## Adjusting biaxial strain in the (001) plane to reach a target strain normal to the plane for Mg2ZnO3 (I4/mmm)

Question: at which biaxial strain in the (001) plane does the strain normal to the plane of Mg2ZnO3 (I4/mmm) reach 0.54 %, within 0.10 %? Answered with optB88-vdW calculations in SIESTA. Only the settings -1.6, -0.8, +0.8 and +1.6 % are open for runs.

Initial setting +0.8 % gives -0.59 %. The last result is too low, and a crystal that is stretched in a plane usually gets thinner across it. The next run therefore uses -0.8 % and gives 0.56 %. This is within the tolerance, so the search ends.